# GaAs (zinc blende): setting the mean nearest-neighbour distance by means of the strain along [111] under uniaxial stress

A search was made for the strain along [111] under uniaxial stress at which the mean nearest-neighbour distance of GaAs (zinc blende) equals 2.5022 Å to within 0.0003 Å, using GFN1-xTB as implemented in tblite. Calculations are available only at -1, 0, +1 and +2 %, so the search is confined to these settings.

At 0 %, the initial run yields 2.5011 Å.

It is known that stretching a crystal usually moves its atoms apart. As the result so far was too low, the search continued with +2 %, yielding 2.5029 Å.

Drawing a straight line through the last two points suggests a setting of about +1.2 %. The calculation at +1 %, the nearest possible value, gives 2.5021 Å.

This lies within the tolerance, and the search ended there.